We determine the biaxial strain in the (001) plane at which the minimum direct gap of K2S3 (Cmc2_1) reaches 2.298 eV to within 0.005 eV, using HSE06@PBE calculations in GPAW 26.7.0. The crystal structures had previously been relaxed with PBEsol. No settings other than -3, -1.5, 0, +1.5 and +3 % were included in the calculations.

A first run is performed at 0 % and gives 2.373 eV. The value is too high. Since one run alone does not show which way to proceed, a further run is made at -1.5 %, which yields 2.341 eV.

The last two runs, joined by a straight line, indicate a setting of about -3.5 %. The nearest available choice is -3 %, returning 2.297 eV. The target is reproduced within the tolerance, and the search terminates at this point.